Search for a given effective electron mass among crystals of space group Imm2

Which of 11 crystals of space group Imm2 has an effective electron mass of 0.582 mₑ, within 0.010 mₑ? Candidates are calculated one after another with r2SCAN in VASP.

Known values of the minimum direct gap from earlier calculations are collected for all candidates here.

```
candidate    minimum direct gap (eV)
Ga3Sb2As5                        1.3
In2Se2S                          1.2
In2SeS2                          0.7
Cd4HgTe5                         0.8
Al3Ga2Sb5                        1.2
Si3Ge3N8                         2.7
Cd3SeS2                          1.3
SiGeO4                           4.9
SrCaSn2O6                        2.9
Al4Cu4Se7S                       1.3
Mg2Hg3Te4Se                      0.5
```

Within crystals of space group Imm2, earlier results link a larger minimum direct gap to a larger effective electron mass in most cases, which guides the choice of candidates.

1. For In2SeS2, the first candidate, the calculation gives 0.189 mₑ.
2. Since the result falls short of the target, SiGeO4 follows, its minimum direct gap being larger at 4.9 eV. The result is 0.587 mₑ.

The answer is SiGeO4, whose result of 0.587 mₑ meets the target after two runs.